At which biaxial strain in the (0001) plane does the elastic constant C13 of GaBP2 (P3m1) come to 37.88 GPa, within 0.50 GPa? I tried to answer this with PBEsol calculations in Quantum ESPRESSO. Only the following settings could be computed: 0, +1, +2 and +3 %.

The first calculation, at 0 %, comes out at 41.29 GPa. At the edge of the available range, the first setting gives a value above the target. The search is thus restricted to one side. Setting +2 % is tried next and yields 34.42 GPa.

Fitting a straight line to the last two runs points to about +1.0 %. The nearest setting, +1 %, gives 37.79 GPa. This is within the tolerance, so the search is over.